## Crystals of space group I4/m screened for a given Young's modulus

We searched 8 crystals of space group I4/m for one with a Young's modulus of 281.9 GPa, within 10.0 GPa, calculating the Young's modulus of each candidate in turn with PBEsol in the unnamed code. For each candidate, the volume per atom was available from previous calculations. These values are listed here.

| candidate | volume per atom (Å³) |
|---|---|
| Ta4NbC4 | 12.0 |
| Pt4W | 15.0 |
| Cu4W | 12.3 |
| In2TeS4 | 25.4 |
| Ni4W | 11.3 |
| Pd4W | 14.5 |
| In2Te5 | 33.2 |
| Pt4Mo | 14.9 |

Among crystals of space group I4/m, earlier results indicated that the Young's modulus was mostly lower where the volume per atom was larger. The search was guided by this. First, In2Te5 was calculated, giving a Young's modulus of 36.3 GPa. Because the last result was too low, In2TeS4, with a smaller volume per atom of 25.4 Å³, was calculated next and gave 35.4 GPa. Against expectation from the rule of thumb, the value for In2TeS4 moved away from the target, so other factors besides volume per atom played a part. The search was continued. With the result too low, we chose Cu4W, whose volume per atom of 12.3 Å³ was smaller. Its calculation gave 108.0 GPa. The value fell short of the target, so the search turned to a crystal with a smaller volume per atom, Ni4W at 11.3 Å³. The result was 288.4 GPa. That result matched 281.9 GPa within the tolerance, so the search stopped after four runs.